At which share of Hf replaced by Zr does the mean nearest-neighbour distance of CaHfTe3 (Pnma) reach 2.9226 Å, within 0.0009 Å? Calculations with PBEsol in CP2K 2026.2 answer this question. For this search, the permitted settings are 0, 25, 50, 75 and 100 % and no others.

The first run, at 50 %, gives 2.9161 Å. Since the value is too low and the direction is not yet known, a second run follows at 75 %, giving 2.9229 Å. With this, the search is complete after two runs.